# Finding a target formation energy among crystals that contain vanadium

The goal is a formation energy of -0.1532 eV/atom, with a tolerance of 0.0300 eV/atom. We go through 12 crystals that contain vanadium one at a time and calculate the formation energy with r2SCAN+SOC in the unnamed code. Earlier calculations give the mean nearest-neighbour distance of each candidate, as listed below.

| candidate | mean nearest-neighbour distance (Å) |
|---|---|
| V7Pt (Im-3m) | 2.59 |
| NbV2C (Cmcm) | 2.25 |
| VMoSiGe3 (Cm) | 2.62 |
| V5Ir (Cmmm) | 2.54 |
| V5Sn (Cmmm) | 2.55 |
| VAg3Te4 (P-43m) | 2.66 |
| Ti3VC4 (I4/mmm) | 2.13 |
| Ti3VAl2N2 (P3m1) | 2.23 |
| V6Mo (R-3) | 2.55 |
| VMo2 (I4/mmm) | 2.67 |
| VW2 (I4/mmm) | 2.67 |
| Zr3VC4 (Cmmm) | 2.25 |

For crystals that contain vanadium, earlier results indicate that the mean nearest-neighbour distance and the formation energy mostly rise together. The search therefore picks candidates by their mean nearest-neighbour distance.

A calculation on NbV2C opens the search and returns -0.4527 eV/atom. This is too low, so the next candidate has a larger mean nearest-neighbour distance: V5Ir, at 2.54 Å. It gives -0.3590 eV/atom. Since the value is too low, the next choice is VAg3Te4, with a larger mean nearest-neighbour distance of 2.66 Å. The calculation returns -0.1987 eV/atom. The result lies below the target. We move to a larger mean nearest-neighbour distance and take VMo2 (2.67 Å), which yields -0.1326 eV/atom. The search therefore ends with this crystal as the one sought.